# AlGaInP3 (Cm): biaxial strain in the (100) plane required for a target mean nearest-neighbour distance

For AlGaInP3 (Cm), the biaxial strain in the (100) plane giving a mean nearest-neighbour distance of 2.4141 Å within 0.0010 Å is located with MACE-MPA-0 calculations in MACE. Calculations are available only at -1.6, -0.8, 0, +0.8 and +1.6 %.

We start at +1.6 %, which gives 2.4247 Å. The current value is too high, and stretching a crystal usually moves its atoms apart. Accordingly, +0.8 % is tried next and yields 2.4193 Å. A linear estimate from the last two runs puts the target at about +0.03 %. The nearest setting available is 0 %, which gives 2.4139 Å. This lies within tolerance, so the search stops after three runs.